For SnO2 (rutile), which biaxial strain in the (100) plane gives a phonon-limited electron mobility at 300 K in the strained plane of 424.81 cm²/(V s), within 4.00 cm²/(V s)? We answer this with calculations in VASP 6.6.1, using r2SCAN. For the mobility, the bands were fitted to HSE06 in VASP, and the electron–phonon couplings come from a GGA in Quantum ESPRESSO. A run may be requested at -1, 0, +1 and +2 %, but not at any other setting.

The first run, at 0 %, gives 408.63 cm²/(V s). The result falls short of the target, but it does not tell us which way to go. A second run at -1 % gives 375.86 cm²/(V s).

The last step went the wrong way, so the next run is at +1 %, on the other side. It gives 422.34 cm²/(V s). The result falls within the tolerance, so no further runs are needed. In all, three runs were made.